One candidate at a time, r2SCAN calculations in GPAW 26.7.0 are used to find which of 12 crystals that contain titanium reaches a net spin moment per atom of 0.124 μB, to within 0.010 μB. Earlier calculations give the mean nearest-neighbour distance of all candidates. They are collected in the following table.

| candidate | structure | mean nearest-neighbour distance (Å) |
|---|---|---|
| YTiAl2O6 | R3 | 1.96 |
| TiV3W8 | P-4m2 | 2.75 |
| TiAlO3 | R3c | 1.90 |
| Y3TiO6 | P-62m | 2.06 |
| Sc3TiO6 | P-62m | 1.97 |
| Ti2CrN3 | P-3m1 | 2.09 |
| TiCu3O4 | P2/m | 1.87 |
| Ti2Cr2CuAgS8 | Imm2 | 2.36 |
| TiRu2BiO6 | R3 | 2.01 |
| Sr2TiRuO6 | I4/m | 2.10 |
| TiN | WC type | 2.15 |
| TiF2 | fluorite | 2.23 |

Previous results show that, for crystals that contain titanium, the mean nearest-neighbour distances and net spin moments per atom mostly rise together: a larger mean nearest-neighbour distance goes with a larger net spin moment per atom. The choice was made accordingly.

1. For TiAlO3, taken first, the net spin moment per atom is found to be 0.200 μB.
2. The value exceeds the target. A smaller mean nearest-neighbour distance is chosen, that of TiCu3O4 (1.87 Å), giving 0.125 μB.

This matches the target within the tolerance, and the search ends with this crystal.